For Sc3InO6 (Cm) I look for the biaxial strain in the (010) plane that brings the band gap to 3.177 eV within 0.020 eV. The runs are PBE calculations done in VASP 6.6.1. Calculations can be done at 0, +1.2, +2.4 and +3.6 % and at no other settings.

I start at +3.6 % and obtain 3.060 eV.
The first run used a setting at one end of the available range, and its result was too low. Only the settings on one side of it are left, so I run +1.2 % next. It gives 3.283 eV.
The linear estimate through the last two points is +2.3 %. Taking the nearest available setting, +2.4 %, I obtain 3.172 eV.
This is within the tolerance, so I stop here.